The aim here is to find the share of O replaced by S that gives SrO (rock salt) a density of 4.21 g/cm³, within 0.07 g/cm³. I ran the calculations with PBEsol in Quantum ESPRESSO 7.5. The available settings are 0, 25, 50, 75 and 100 %. No runs are possible between or beyond these values.

I began with a run at 25 % and got 4.53 g/cm³. The value is too high, and one run alone does not show the direction. A second run at 75 % gave 3.91 g/cm³.

A straight line through the last two runs reaches the target at about 51 %. The nearest setting available is 50 %, and it gave 4.16 g/cm³. Since this lies within the tolerance, no further runs were needed. The search took three runs in total.